Goal: find among 16 crystals that contain gallium a crystal whose minimum direct gap is 1.562 eV, within 0.060 eV. Each candidate was calculated separately with PBE+D3(BJ) in GPAW 26.7.0.

From earlier calculations we had the following values of mean nearest-neighbour distance for the candidates.

| candidate | mean nearest-neighbour distance (Å) |
|---|---|
| Ga4SeS3 (Cm) | 2.376 |
| GaS (R-3m) | 2.358 |
| Ga2SeS (P2_1/m) | 2.433 |
| GaCuO2 (P6_3/mmc) | 1.907 |
| Ga2SbP (P-4m2) | 2.474 |
| GaP (zinc blende) | 2.376 |
| AlGaInP3 (P3m1) | 2.394 |
| GaIn5Se5S (P3m1) | 2.606 |
| Ga3As2P (I-4m2) | 2.428 |
| Ga8Te3Se3S2 (Cm) | 2.471 |
| GaN (zinc blende) | 1.980 |
| AlGaInAs3 (P3m1) | 2.488 |
| Al3GaP4 (P-43m) | 2.364 |
| LiGaO2 (P6_3/mmc) | 1.842 |
| GaInS2 (P6_3mc) | 2.445 |
| Ga8SeS7 (P3m1) | 2.371 |

We used a trend from earlier results for crystals that contain gallium: those with a larger mean nearest-neighbour distance mostly have a smaller minimum direct gap.

We started with AlGaInAs3, which gave 0.223 eV. This was too low, so a crystal with a smaller mean nearest-neighbour distance came next: GaN, whose mean nearest-neighbour distance is 1.980 Å. It gave 1.551 eV. This was the crystal we were looking for, so the search ended after two runs.